Calculations with HSE06@PBE in GPAW were run on one candidate at a time to find which of 8 films that contain phosphorus had an ionisation energy of 6.119 eV, within 0.070 eV. The geometries had been relaxed with a different method, PBE, prior to these calculations.

The following values of band gap, one per candidate, came from earlier calculations.

| candidate | crystal structure | film | band gap (eV) |
|---|---|---|---|
| Al2GaAsP2(010) | Imm2 | 11.8 Å | 1.761 |
| Al5GaAs4P2(010) | Cm | 12.0 Å | 1.726 |
| Ga6As5P(010) | Cm | 6.1 Å | 0.966 |
| InBSbP(11-20) | P3m1 | 3.9 Å | 1.459 |
| MgSnP2(110) | I-42d | 4.2 Å | 2.231 |
| K4ZnP2(11-20) | R-3m | 11.3 Å | 1.152 |
| Al2GaP3(100) | I-4m2 | 7.8 Å | 2.139 |
| LiMgP(10-10) | P-62m | 17.0 Å | 1.143 |

For films that contain phosphorus, earlier results indicated that ionisation energy mostly rose with band gap, with a larger band gap giving a higher ionisation energy. Candidates were chosen accordingly. The first calculation, for LiMgP(10-10), gave 4.286 eV. To bring the value up toward the target, Al2GaP3(100) was taken next for its larger band gap of 2.139 eV. The result was 6.114 eV. The target was met by Al2GaP3(100), at 6.114 eV, after two runs in total.